Which of the crystals that contain niobium has the wanted formation energy

The target was a formation energy of −0.80 eV/atom, within 0.10 eV/atom. The candidates were 11 crystals that contain niobium. I calculated one at a time, with r2SCAN in the unnamed code.

The table lists the volume per atom of every candidate. These values come from earlier calculations.

```
candidate   structure  volume per atom (Å³)
NbB2         I4_1/amd                   9.2
TaNbMo2          P2/m                  16.7
NbCoMo           Ima2                  14.6
ZrHf2NbN4        Cmmm                  11.5
Ta4NbC4          I4/m                  12.2
Ti3NbN4        P4/mmm                   9.8
NbGaGe2        P6_3mc                  19.2
ZrTiNb2Si4       Pmm2                  16.1
LiNbO3            R-3                  11.1
Nb5VCoRh         Pmm2                  16.0
LuNbSiGeO8      I-4m2                  11.3
```

Earlier results for crystals that contain niobium show that those with a larger volume per atom mostly have a higher formation energy. I used that to pick the next candidate.

I started with NbCoMo, which gave 0.00 eV/atom. The value was too high, so the next candidate needed a smaller volume per atom. Ta4NbC4 has 12.2 Å³. Its result was −0.75 eV/atom. That matches −0.80 eV/atom within the tolerance. This is the one. It took two runs.